The question is at which strain along [001] under uniaxial stress the electronic permittivity of ZnSn3O4 (I4mm) comes to 7.595, within 0.020. It was answered by calculations with PBE+D3(BJ) using VASP. Runs are restricted to the settings -2, -1, 0, +1 and +2 %.

The first run, at -2 %, gave 7.712. Since the first run, at the outermost setting, gave too high a value, only one direction was left open. Accordingly, 0 % was examined next, and 7.467 was obtained. A straight line through the last two runs reaches the target at about -1.0 %. The nearest available setting, -1 %, gave 7.589. At -1 %, the result of 7.589 satisfies the target of 7.595, so that three runs sufficed.